Crystals that contain antimony: a search by effective hole mass

Among 15 crystals that contain antimony, which one has an effective hole mass of 0.583 mₑ, within 0.020 mₑ? I find out with r2SCAN calculations in VASP 6.6.1, one crystal at a time. Before these calculations, I relaxed the crystal structures with a different method, rev-vdW-DF2.

From earlier calculations I already know the band gap of every candidate:

| candidate | structure | band gap (eV) |
|---|---|---|
| ScGe2SbTe5 | P3m1 | 0.4 |
| GeBi2Sb2S7 | P3m1 | 0.7 |
| ScGeSb3Te7 | P3m1 | 0.4 |
| GeBi3SbSe7 | P3m1 | 0.4 |
| GeSb2Te3S | R3m | 0.4 |
| ScSbO3 | P4mm | 0.8 |
| HgSbI2N | Amm2 | 1.5 |
| FeSbO3 | P4mm | 1.1 |
| AlSbO3 | P4mm | 1.4 |
| YGeSb3Te7 | P3m1 | 0.5 |
| SnBiSbTe4 | R3m | 0.4 |
| GeBi3SbTe7 | P3m1 | 0.5 |
| GeBi2Sb2Te7 | P3m1 | 0.4 |
| GeBi2Sb2Te7 | P-3m1 | 0.4 |
| ScGe2SbSe5 | P3m1 | 0.7 |

To pick candidates, I rely on what earlier results show for crystals that contain antimony: those with a larger band gap mostly have a larger effective hole mass. The first candidate is GeBi2Sb2S7, and its effective hole mass comes out as 0.361 mₑ. Since the value is too low, I move to ScSbO3, whose band gap is larger at 0.8 eV. The result is 0.572 mₑ. This is the crystal I was looking for, so the search ends after two runs.